# Search over biaxial strain in the (001) plane for a chosen band gap of Pb4Bi4Te5Se5 (Pm)

Calculations with HSE06@PBE in GPAW were used to find at which biaxial strain in the (001) plane the band gap of Pb4Bi4Te5Se5 (Pm) came to 0.94 eV, within 0.01 eV. Structural relaxation had been carried out earlier with a different method, r2SCAN+rVV10. At no setting other than 0, +0.8, +1.6 and +2.4 % was a run possible.

Starting at 0 %, the calculation returned 1.03 eV. The value from the first run was too high, and that run had already used a setting at the limit of the range. This left settings on one side only. The run with +0.8 % gave 0.99 eV. A linear estimate from the last two runs gave about +1.80 %, and the calculation was therefore made at +1.6 %, the nearest setting, yielding 0.94 eV. This met the tolerance, and the search stopped after three runs.

Each of the runs described above appears in the table below, in the order in which it was made.

```
strain (%)  band gap (eV)
0                    1.03
0.8                  0.99
1.6                  0.94
```